The task is to find, among 10 crystals of three elements, a crystal whose minimum direct gap is 1.936 eV within 0.060 eV. I run WC in Quantum ESPRESSO for one candidate after another. Before these calculations, I relaxed the crystal structures with a different method, PBEsol.

I list the known mean atomic mass for each candidate here.

```
candidate          mean atomic mass (u)
LiInO2 (I4_1/amd)                  38.4
SrTiO3 (I4/mcm)                    36.7
GaCuO2 (R-3m)                      41.3
LiAgCl2 (P4/mmm)                   46.4
Al3InAs4 (Cm)                      61.9
RuSbS (P2_1/c)                     85.0
HgPtS2 (P3m1)                     114.9
Ba2PbO4 (I4/mmm)                   78.0
CaLa2S4 (I-42d)                    63.7
Li8PbO6 (R-3)                      23.9
```

I choose the candidates using a trend from earlier results: among crystals of three elements, the minimum direct gap is mostly smaller where the mean atomic mass is higher. I start with HgPtS2. The calculation gives 1.039 eV. Since the value is too low, I move to RuSbS, whose mean atomic mass is lower at 85.0 u. The result is 1.088 eV. Too low. The next candidate should have a lower mean atomic mass, so I pick Al3InAs4 (61.9 u), which gives 1.092 eV. The result is below the target. I therefore choose SrTiO3, with a lower mean atomic mass of 36.7 u, and get 1.963 eV. This is the crystal I was after, which ends the search.